# Screening crystals that contain selenium for a target volume per atom

Which of the 12 crystals that contain selenium has a volume per atom of 27.1 Å³, to within 0.7 Å³? The volume per atom is calculated for one candidate at a time with PBE in CP2K. The candidates, with their known values of mean atomic mass, are as follows.

| candidate | structure | mean atomic mass (u) |
|---|---|---|
| HfSeO | half-Heusler | 91.2 |
| CaTiSeO2 | Amm2 | 39.8 |
| MgGeTeSe | P4/mmm | 75.9 |
| Sc3BiSe2O4 | Amm2 | 56.6 |
| KSe3Br | R3m | 71.2 |
| ZrHfSiGeSe8 | I-4 | 83.5 |
| Ag2As2Se3S3 | Cm | 69.9 |
| LiPSe2 | Cm | 49.0 |
| SnPbSeS | R3m | 109.2 |
| MgZn3SeS3 | R3m | 49.4 |
| In2CdTe2Se2 | C2 | 107.9 |
| Al4FeHgSe8 | F-43m | 71.2 |

Among crystals that contain selenium, a higher mean atomic mass has mostly gone with a larger volume per atom in earlier results. The search uses this to decide which candidate to try.

For the first candidate, MgGeTeSe, the result is 24.5 Å³. The last result is short of the target, so the search moves to HfSeO, which has a higher mean atomic mass (91.2 u). It returns 17.5 Å³. The result for HfSeO moved away from the target, contrary to the rule of thumb, so the mean atomic mass does not determine the outcome on its own. The search continues. As the value falls short of the target, a crystal with a higher mean atomic mass is chosen next. This is SnPbSeS, at 109.2 u, and the result is 27.8 Å³. This crystal meets the target of 27.1 Å³, which concludes the search after three runs.